Looking for the right mean nearest-neighbour distance among crystals of space group P3m1

Which of 9 crystals of space group P3m1 has a mean nearest-neighbour distance of 2.360 Å, within 0.020 Å? We calculate the mean nearest-neighbour distance with PBE in CP2K, one candidate at a time. The table below lists the mean atomic mass of each candidate, which is already known.

| candidate | mean atomic mass (u) |
|---|---|
| TiTaWC3 | 74.8 |
| Zn8TeSe3S4 | 63.5 |
| HfTaWC3 | 96.6 |
| ZrTaWC3 | 82.0 |
| HfWCN | 97.1 |
| VGaC2 | 36.2 |
| CaCdH2Cl2O2 | 32.2 |
| InNiAu2Sn | 137.2 |
| Hf2TaC2N | 96.0 |

To choose the next candidate, we use a trend seen in earlier results for crystals of space group P3m1: those with a higher mean atomic mass mostly have a larger mean nearest-neighbour distance.

For CaCdH2Cl2O2, our first candidate, the calculation gives 1.772 Å. That is too low, so the next candidate should have a higher mean atomic mass: HfWCN, with 97.1 u. It gives 2.214 Å. The result is below the target. We therefore pick a crystal with a higher mean atomic mass, InNiAu2Sn (137.2 u), and get 2.758 Å. This is where the search stops without a match. Going by the results so far and the rule we used to pick candidates, the crystal we want should have a mean atomic mass between 97.1 u and 137.2 u. None of the untried candidates falls in that window. The closest we got was HfWCN, with 2.214 Å.